This entry documents a search for the biaxial strain in the (0001) plane at which Li14P2N6O3 (P-3) attains a volume per atom of 8.47 Å³ (tolerance 0.03 Å³), using r2SCAN in VASP. Results exist for the settings -2.4, -1.2, 0, +1.2 and +2.4 % only. Intermediate settings were not computed.

The run at 0 %, the first of the series, gives 8.71 Å³. As stretching a crystal usually gives it more volume, and the value obtained so far was too high, the search continued with −1.2 %. The result was 8.56 Å³. A straight line through the last two runs reaches the target at about −1.9 %. The nearest available setting is −2.4 %, which gives 8.42 Å³. The search ends without a match. Settings −2.4 % and −1.2 % are neighbours, and their results bracket 8.47 Å³, yet both fall outside the tolerance. Linear interpolation places the target at roughly −2.0 %. The nearest result is that of −2.4 %, namely 8.42 Å³.